Setting the mean nearest-neighbour distance of Ge (P6_3/mmc) by adjustment of pressure

The task is to determine the pressure at which the mean nearest-neighbour distance of Ge (P6_3/mmc) reaches 2.43 Å, within 0.01 Å. This is addressed by calculations with PBE in GPAW. Calculations are available only at the following settings: 0, 1.5, 3 and 6 GPa.

The starting point is 0 GPa. The result there is 2.49 Å. At this stage the result is too high. It is known that pressure usually brings the atoms closer together. The search therefore moves to 1.5 GPa, where the value is 2.47 Å.

The change was in the correct direction but insufficient, so the search continues further to 3 GPa, where the value is 2.46 Å. From a straight line through the previous two points, the target should be reached at roughly 7.5 GPa. The next run, at 6 GPa, gives 2.43 Å. This satisfies the tolerance, and the search is concluded.